From a set of 9 crystals of two elements, a crystal with a mean nearest-neighbour distance of 2.44 Å, within 0.01 Å, is to be found by successive PBEsol calculations with GPAW.

For every candidate, the mean atomic mass is already available and is listed below.

| candidate | mean atomic mass (u) |
|---|---|
| SiGe4 (C2/m) | 64 |
| NiO (rock salt) | 37 |
| Ge3P4 (I-43d) | 49 |
| MnMo (Cmmm) | 75 |
| CaCu5 (P6/mmm) | 60 |
| MnS (Cmc2_1) | 43 |
| ZnCo (P6/mmm) | 62 |
| AlCu (Pmma) | 45 |
| CuAu7 (C2/m) | 180 |

Among crystals of two elements, a larger mean nearest-neighbour distance has mostly been found together with a higher mean atomic mass in earlier work. The selection is guided accordingly. For MnS, chosen as the starting candidate, the mean nearest-neighbour distance is found to be 2.32 Å. The result lies below the target, and the next candidate is therefore ZnCo, whose mean atomic mass is higher at 62 u. A value of 2.44 Å is obtained. The target of 2.44 Å is thus met by this crystal, and no further candidates were examined.